The question was at which biaxial strain in the (100) plane HfTi3O8 (Cm) would have a minimum direct gap of 2.395 eV, to within 0.020 eV. Calculations with PBEsol in VASP were used to answer it. Calculations could be done only for the settings -2, -1, 0, +1 and +2 %, and no values between or beyond these were available.

I started at 0 %, which gave 2.600 eV. The value was above the target. Since one run could not show the direction, a second run was made at +1 %, which gave 2.464 eV. The last step had not gone far enough, although the direction was correct. The next run, at +2 %, gave 2.402 eV. Since this lay within the tolerance, no further runs were needed, and three runs had been made in total.

The runs were recorded in the table below in the same order as they were made.

```
strain (%),minimum direct gap (eV)
0,2.600
1,2.464
2,2.402
```